Search over biaxial strain in its plane for WMoTe4 (single layer). Target work function: 4.55 eV ± 0.01 eV. Method PBEsol, program Quantum ESPRESSO. The available settings are -1, 0, +1 and +2 %, and no others can be run.

The starting run, at 0 %, yields 4.43 eV.
Below target. One run does not show which way to go, so +2 % is tried next: 4.56 eV.
This result is close enough to 4.55 eV, and the search ends.
Interpolated setting for exactly 4.55 eV: about +1.85 %.